Screening crystals of four elements for a given band gap

Among 13 crystals of four elements, a crystal is sought whose band gap is 0.439 eV ± 0.100 eV. Candidates are calculated one by one with HSE06 in VASP. Crystal structures were relaxed beforehand with PBEsol. The mean atomic mass of each candidate is already known and is listed below.

```
candidate,structure,mean atomic mass (u)
ZnHg3Se2S2,P3m1,111.15
InAgGe2O6,R-3,46.39
YAlGaN3,Cm,37.94
Al3Ga4InP8,Pm,45.15
Be2Cd4Se3S3,P3m1,66.73
GaInAu2S4,P222_1,88.34
Zn2Cd2Te3Se,C2,102.17
BaCaAsI,Pmm2,94.81
Li2AlRhO4,P-3m1,25.97
GaIn2As2P,I-4m2,80.03
MgCdHg2Te4,Pm,131.04
Zr2SiGeO8,Imm2,34.26
AlGa2InO6,Cm,37.72
```

In earlier results for crystals of four elements, the band gap mostly falls as the mean atomic mass rises: a higher mean atomic mass goes with a smaller band gap. The candidates are chosen accordingly. Run 1: GaInAu2S4, 0.600 eV. Too high. Next: BaCaAsI, with a higher mean atomic mass (94.81 u). Result: 1.250 eV. The result for BaCaAsI runs counter to the expected trend and moves away from the target, which shows that more than the mean atomic mass is involved. Further candidates are calculated. Since the value lies above the target, ZnHg3Se2S2 is chosen for its higher mean atomic mass of 111.15 u. It yields 0.440 eV. This is the crystal sought. The search is complete after three runs.